The volume per atom of TiSiO4 (F-43m) as a function of biaxial strain in the (001) plane

For TiSiO4 (F-43m), the biaxial strain in the (001) plane is sought at which the volume per atom equals 20.623 Å³ to within 0.020 Å³. The calculations employ SevenNet-0+D3(BJ) and were run in SevenNet 0.13.0. The runs are restricted to -1.5, -0.75, 0, +0.75 and +1.5 %, and no other settings are available.

The initial run was made at -0.75 % and produced 20.675 Å³.

The value obtained so far is too high. Since stretching a crystal usually gives it more volume, the next run was made at -1.5 %, which gives 20.594 Å³.

The available settings do not permit a result within the tolerance. The results for -1.5 % and -0.75 %, which are adjacent, bracket the target of 20.623 Å³ without either falling inside the tolerance. The setting -1.5 % comes nearest, with 20.594 Å³, and linear interpolation gives an estimate of about -1.23 % for the target.